The task is to find which of 13 crystals of space group Pm has a mean nearest-neighbour distance of 2.5149 Å, give or take 0.0400 Å. Each candidate is calculated in turn with PBE, using VASP.

To guide the choice, the table below gives the mean atomic mass of each candidate, which is known in advance.

```
candidate	mean atomic mass (u)
Si5PbN8	33
In8Sb3As5	104
ScGa2BN4	31
ZrHf2Ti3H6	50
Mg3Zn4CdO8	36
Al2GaBSb4	78
PtIr3SiGe3	127
Zr3VB4	46
CuAg5Sn2	105
SrZrTiPbO6	53
TiIr2WO8	62
BaSrVSbO6	49
ZrHfAs2P2	80
```

The choice of candidates is guided by what earlier results show for crystals of space group Pm: a higher mean atomic mass usually comes with a larger mean nearest-neighbour distance.

The calculation for ScGa2BN4, the first candidate, gives 1.7969 Å. Since the value falls short, the search moves to ZrHfAs2P2, whose mean atomic mass of 80 u is higher. It gives 2.6484 Å. Following a straight line through the latest pair of results gives a mean atomic mass of about 72 u. At 78 u, Al2GaBSb4 is the closest candidate left, and it gives 2.5031 Å. The target of 2.5149 Å has now been reached closely enough, and this crystal ends the search after three runs.